The task is to find the pressure at which the volume per atom of Zr4Ru2N (Fd-3m) reaches 15.823 Å³, within 0.060 Å³. PBEsol calculations in VASP provide the answer. The setup permits calculations at 0, 4, 8 and 16 GPa and at no other settings.

The first run, at 16 GPa, gives 15.316 Å³. The current result is too low, and pressure lowers the volume per atom. The search therefore tries 8 GPa next and obtains 15.841 Å³. That result meets the tolerance, and the search ends after two runs.